**Biaxial strain in the (001) plane needed for a given effective hole mass of Ag3SnP7 (P2_1/m)**

For Ag3SnP7 (P2_1/m), the biaxial strain in the (001) plane is adjusted until the effective hole mass comes to 0.80 mₑ, within 0.01 mₑ. The effective hole mass is calculated with r2SCAN in GPAW 26.7.0. Runs are available only at 0, +1, +2 and +3 %.

At +1 %, the first run gives 0.59 mₑ. This lies below the target. A single run cannot show the trend, so the next run is at +2 %. The result is 0.61 mₑ. The result is closer but not yet there. A run further on, at +3 %, gives 0.80 mₑ. The target of 0.80 mₑ is reached within the tolerance. The search ends here after three runs.